In this example, the biaxial strain in its plane is sought at which the minimum direct gap of HfSn2Se2S4 (single layer) reaches 1.16 eV, within 0.01 eV. The question is answered by calculations with PBE in GPAW 26.7.0. It should be kept in mind that runs are possible at -2.4, -1.2, 0, +1.2 and +2.4 % and at no other settings.

The first run is made at 0 %, and a value of 1.22 eV is obtained.

Here the result lies too high. To find out which way to go, a second run is needed, and it is made at +1.2 %. A value of 1.16 eV is obtained. The required accuracy has been reached, and the search is finished with two runs.